### Basal-plane Drude plasma energy among crystals of three elements

The search looks among 10 crystals of three elements for one with a basal-plane Drude plasma energy of 3.27 eV ± 0.10 eV. Candidates are calculated one by one with PBEsol in VASP 6.6.1.

Earlier calculations give the Fermi velocity of each candidate, listed below.

| candidate | mean Fermi velocity (×10⁵ m/s) |
|---|---|
| TaCo2Ir (P4/mmm) | 3.112 |
| NiPdSn2 (P-3m1) | 7.510 |
| FeCo2Pt (P-6m2) | 2.625 |
| Cu2AgRu (P3m1) | 4.240 |
| AlWN2 (P3m1) | 2.457 |
| CoCu2Ag (P-6m2) | 4.305 |
| SrGeSn (P-6m2) | 7.211 |
| CoNiCu (I4mm) | 3.189 |
| GaAgTe2 (R-3m) | 7.270 |
| RhIr2Mo (P3m1) | 4.454 |

The search draws on a trend seen earlier for crystals of three elements: a higher Fermi velocity mostly comes with a higher basal-plane Drude plasma energy. For GaAgTe2, the first candidate, the basal-plane Drude plasma energy comes out at 6.05 eV. Above target, so the search moves to CoNiCu, with a lower Fermi velocity (3.189 ×10⁵ m/s), and obtains 6.23 eV. Against expectation, CoNiCu moves the result away from the target. The Fermi velocity is therefore not the only factor, and further candidates follow. To bring the value down, AlWN2 is chosen for its lower Fermi velocity of 2.457 ×10⁵ m/s. It yields 3.22 eV. With this result the crystal in question is found, after three runs.